I look for the share of In replaced by Al that gives In4Sb3As (P-43m) a lattice parameter a of 6.08 Å, within 0.02 Å. Method: PBEsol, run in VASP 6.6.1. The available settings are 0, 25, 50, 75 and 100 %, and nothing in between.

At 25 % the result is 6.32 Å. That is above the target. I cannot yet tell the direction, so I run 0 % as well. Result: 6.42 Å. From a straight line through the last two runs: about 85 %. Next run at 75 %, the closest I can use. Result: 6.13 Å. Closer, not there yet. I continue to 100 % and get 6.05 Å. I found no setting within the tolerance. Between the neighbours 75 % and 100 % the result passes 6.08 Å, at about 91 % if I draw a straight line. The nearer of the two is 100 %, with 6.05 Å.